# Picking from films with (100) faces by ionisation energy

Which of these 10 films with (100) faces reaches an ionisation energy of 5.400 eV within 0.100 eV? Running them in turn with PBE+D3(BJ) in GPAW. Structures were relaxed beforehand with a different method, PBE. Each candidate already has a calculated band gap. The values are below.

\begin{tabular}{lrrr}
\hline
candidate & crystal structure & film & band gap (eV) \\
\hline
Al3AsN2(100) & Imm2 & 6.6 Å & 1.808 \\
MgH2(100) & rutile & 13.5 Å & 3.336 \\
Ga2SbP(100) & Pmn2\_1 & 4.1 Å & 1.644 \\
InCuSe2(100) & Pmn2\_1 & 8.3 Å & 0.413 \\
NaBiS2(100) & Fdd2 & 10.2 Å & 1.017 \\
BaCdSbF(100) & P4/nmm & 4.6 Å & 0.723 \\
LiBeP(100) & P4/nmm & 9.0 Å & 1.325 \\
Al2O3(100) & C2/m & 17.4 Å & 4.284 \\
BiSbSe3(100) & Pnma & 5.8 Å & 0.956 \\
AlGaO3(100) & C2/m & 17.7 Å & 3.025 \\
\hline
\end{tabular}

Among films with (100) faces, earlier results link a larger band gap to a higher ionisation energy in most cases. The choice follows this. Run 1 is InCuSe2(100). Its ionisation energy comes out at 4.924 eV. Under target, so larger band gap next. Candidate NaBiS2(100), band gap 1.017 eV. Result: 4.907 eV. NaBiS2(100) does not follow the rule. Other factors besides band gap matter. Going on. Under target, so larger band gap next. Candidate Ga2SbP(100), band gap 1.644 eV. Result: 5.368 eV. That matches the target of 5.400 eV. This is the crystal we looked for.